Aim: to find the pressure at which the mean nearest-neighbour distance of Ni6Ge2P (P-62m) reaches 2.2649 Å, within 0.0010 Å. Method: PBEsol calculations in VASP 6.6.1. The protocol allows calculations at 0, 2, 4 and 6 GPa and at no intermediate or further settings.

Run 1, at 0 GPa, gives 2.2797 Å.

The current result is too high. It is known that pressure usually brings the atoms closer together, so the search moves to 4 GPa, where the value is 2.2682 Å.

On a linear estimate the target lies at about 5.1 GPa. Of the settings available, 6 GPa is nearest. It gives 2.2628 Å.

The target of 2.2649 Å falls between the results for 4 GPa and 6 GPa, which are neighbouring settings, and no available setting lies between them. Both results miss the tolerance. The better of the two is 6 GPa, with 2.2628 Å, and a straight-line estimate puts the target at about 5.2 GPa.

Each of the runs described is set out in the table that follows, in the order performed.

\begin{tabular}{lr}
\hline
pressure (GPa) & mean nearest-neighbour distance (Å) \\
\hline
0 & 2.2797 \\
4 & 2.2682 \\
6 & 2.2628 \\
\hline
\end{tabular}